It is to be determined at which pressure a transverse speed of sound of 4.920 km/s ± 0.007 km/s is obtained for Mg2Si (antifluorite). PBEsol calculations are run in Quantum ESPRESSO for this. Runs can be performed at the following settings only: 0, 1.5, 3 and 4.5 GPa.

The search is started at 0 GPa, where 4.813 km/s results. Too low a value was returned by the first run, made at an extreme setting. This left settings on a single side, of which 3 GPa was taken next. It gave 4.920 km/s. Since the tolerance is satisfied, the search stops at this point, after two runs.